### Mg2ZnO3 (I4/mmm): reaching a set static permittivity by adjusting biaxial strain in the (001) plane

I am looking for the biaxial strain in the (001) plane at which the static permittivity of Mg2ZnO3 (I4/mmm) comes to 15.58 (within 0.10), using PBEsol in VASP 6.6.1. My runs are restricted to -0.75, 0, +0.75 and +1.5 %.

At -0.75 % I get 13.31.

First run: extreme setting, value too low. Remaining settings lie on one side. Run at +0.75 % gives 14.49.

Drawing a straight line through the last two results, I estimate the target at roughly +2.14 %. I ran the closest available setting, +1.5 %, and got 15.61.

This is within the tolerance, so I stopped the search after three runs.

Below is the full list of my runs up to this point, given in the order I ran them.

\begin{tabular}{lr}
\hline
strain (\%) & static relative permittivity \\
\hline
-0.75 & 13.31 \\
0.75 & 14.49 \\
1.5 & 15.61 \\
\hline
\end{tabular}